The share of Cu replaced by Pd that gives CuRh (WC type) a chosen lattice parameter c

At which share of Cu replaced by Pd does the lattice parameter c of CuRh (WC type) reach 4.4493 Å? A deviation of 0.0100 Å is allowed. The runs use PET-OMat-S in UPET. The settings at which a calculation may be performed are restricted to 0, 33.3, 66.7 and 100 %.

The first run is at 0 %. It gives 4.3295 Å. The first run used a setting at one end of the range. Its result was too low. Only settings on one side remain. The next run uses 66.7 %. It gives 4.4718 Å. Between 0 % and 66.7 % the value crosses the target. A run at 33.3 % is made inside that range. It yields 4.4217 Å. The available settings cannot reach 4.4493 Å. The target lies between the results of the neighbours 33.3 % and 66.7 %. Each result is outside the tolerance. The nearer one belongs to 66.7 %: 4.4718 Å. On a straight line, the target would be reached at about 52 %.